Goal: one of 14 films with (10-10) faces with an ionisation energy of 3.960 eV, within 0.100 eV. Candidates are calculated singly with HSE06 in VASP. Before these calculations, I relaxed the crystal structures with PBE.

From earlier calculations I already have the band gap for every candidate:

```
candidate        crystal structure                    film  band gap (eV)
NaS(10-10)                   P-62m                  17.7 Å          1.502
CdPbTe2(10-10)                R-3m                   7.8 Å          1.405
ScAlN2(10-10)                 R-3m                   4.4 Å          1.016
Mg2TeSe(10-10)                   –  7 Å, Se at the surface          2.319
InN(10-10)                wurtzite                   9.3 Å          0.990
ZnO(10-10)                wurtzite                  11.4 Å          2.445
ZnSe(10-10)               wurtzite                  10.5 Å          2.698
HgS(10-10)                  P6_3mc                   3.7 Å          1.452
PbS(10-10)                  P6_3mc                   7.1 Å          1.487
HfSiO4(10-10)               P6_3mc                   5.1 Å          6.068
Si(10-10)                      R-3         3.4 Å, H-capped          3.571
LiI(10-10)                wurtzite                   7.9 Å          5.445
ScAl2N3(10-10)               P-3m1                   9.1 Å          2.216
B6As2PN3(10-10)               P31m                  13.4 Å          0.973
```

The choice follows what earlier results show for films with (10-10) faces, namely that the ionisation energy tends to rise with the band gap.

The first candidate is Si(10-10), with an ionisation energy of 5.963 eV. Above the target. A crystal with a smaller band gap comes next, ScAlN2(10-10) with 1.016 eV, giving 3.953 eV. That matches the target of 3.960 eV within the tolerance, and I stop after two runs.